At which shear strain between [110] and [001] does the mean nearest-neighbour distance of V2CrFe (Heusler) reach 2.4294 Å, within 0.0030 Å? Calculations with PBEsol in the unnamed plane-wave code answer this. Only the values 0, +1.5, +3 and +4.5 % can be sampled in the calculations.

The starting point is 0 %. It gives 2.4663 Å. Run one used the outermost setting, and the value came out too high. The remaining settings are all on one side. The search moved to +1.5 %. This run gave 2.4481 Å. The last two runs, joined by a straight line, point to about +3.0 %. At +3 %, the nearest available setting, the result is 2.4300 Å. This result lies close enough to the target of 2.4294 Å. The search stops after three runs.

The table below lists all runs in the order in which they were made.

| strain (%) | mean nearest-neighbour distance (Å) |
|---|---|
| 0 | 2.4663 |
| 1.5 | 2.4481 |
| 3 | 2.4300 |